Selecting crystals of two elements by minimum direct gap

For 11 crystals of two elements, the question is which one has a minimum direct gap of 1.455 eV within 0.200 eV. Runs use r2SCANh with VASP, one crystal at a time. Before these calculations, all structures had been relaxed with PBEsol. Candidates listed with their known mean atomic mass:

\begin{tabular}{lr}
\hline
candidate & mean atomic mass (u) \\
\hline
HfO2 (P4\_2/nmc) & 70.16 \\
BN (wurtzite) & 12.41 \\
ZnS (zinc blende) & 48.72 \\
MgTe (zinc blende) & 75.95 \\
GeO2 (Fd-3m) & 34.88 \\
MgTe (wurtzite) & 75.95 \\
Na2Se3 (Cmc2\_1) & 56.58 \\
TiO2 (P6\_3/mmc) & 26.62 \\
InP (wurtzite) & 72.90 \\
Nb2O5 (Pmmn) & 37.97 \\
Y2O3 (P-3m1) & 45.16 \\
\hline
\end{tabular}

The candidates are crystals of two elements. Earlier results for crystals of two elements indicate that a higher mean atomic mass mostly comes with a smaller minimum direct gap, and this guides which candidate is tried.

First candidate: Nb2O5, giving 4.033 eV. The result exceeds the target. Next is Na2Se3, whose mean atomic mass is higher at 56.58 u, and it gives 1.355 eV. With this result the crystal meets the target of 1.455 eV, after two runs in all.